A search of films with (11-20) faces by electron affinity

Among 10 films with (11-20) faces, I searched for one with an electron affinity of 3.40 eV, within 0.04 eV. The calculations used RPBE in VASP, one candidate per run. Before these calculations, the structures were relaxed with PBEsol. The band gap of every candidate is already known from earlier calculations. I have listed them below.

```
candidate	crystal structure	film	band gap (eV)
ScAlO3(11-20)	R3c	10.1 Å	3.99
Ge3Sn(11-20)	R3m	8.3 Å, H-capped	0.84
Zn2SeS(11-20)	R3m	5.8 Å	2.25
GaBP2(11-20)	P3m1	7.0 Å	0.95
LiNbO3(11-20)	R3c	10.3 Å	3.13
CdPbSe2(11-20)	R-3m	8.3 Å	1.13
SnPb2Se3(11-20)	P-3m1	4.3 Å	1.30
Si3Ge(11-20)	R3m	7.8 Å, H-capped	1.25
GaInSb2(11-20)	P3m1	8.9 Å	0.98
Al2AsP(11-20)	R3m	9.9 Å	0.88
```

Earlier results for films with (11-20) faces show that those with a larger band gap mostly have a smaller electron affinity. I used that to choose among the candidates.

The first candidate is ScAlO3(11-20). Its electron affinity comes out as 2.49 eV. The result is below the target. I moved to a crystal with a smaller band gap, Zn2SeS(11-20) with 2.25 eV. It comes out at 3.44 eV. That settles it, after two runs in total.